Using r2SCAN in VASP 6.6.1, I searched for the pressure at which the lattice parameter a of TiSnO3 (Amm2) equals 3.802 Å, within a tolerance of 0.001 Å. As it stands, we can compute results at 0, 2.5, 5 and 10 GPa and at no other settings.

The first run, at 0 GPa, gave 3.829 Å. With the result too high, I relied on the fact that pressure usually shortens the lattice parameters. That points towards 2.5 GPa, which gave 3.827 Å.

That moved in the right direction but fell short, so the next run was further on, at 5 GPa, giving 3.821 Å. A linear estimate from the last two runs places the target at about 12.9 GPa. I ran the nearest available setting, 10 GPa, and obtained 3.802 Å. As this is within the tolerance, no further runs were needed. The search took four runs in total.